Using r2SCAN in the unnamed plane-wave code, we calculate the mean nearest-neighbour distance of 11 crystals of space group Pm-3m that contain oxygen one by one until a value of 2.614 Å, within 0.020 Å, is found. As a guide, the following table lists the known mean atomic mass of each candidate.

```
candidate  mean atomic mass (u)
Y3InO                      79.5
Sc4O                       39.2
Ti4O                       41.5
Ca3SnO                     51.0
SnPb3O                    151.3
Sr3CaO4                    45.9
Hf4O                      146.0
Zr3VO8                     37.7
La3ScO                     95.5
Zr4O                       76.2
Li8Te3O                    37.9
```

For crystals of space group Pm-3m that contain oxygen, earlier results indicate that the mean nearest-neighbour distance is mostly larger where the mean atomic mass is higher. The choice of candidates follows this trend.

We begin with Sr3CaO4, whose mean nearest-neighbour distance comes out at 2.541 Å. Too low. Following the rule of thumb, we move to a higher mean atomic mass and calculate Ca3SnO (51.0 u), which gives 2.608 Å. The result agrees with the target within the tolerance, so the search ends with this crystal.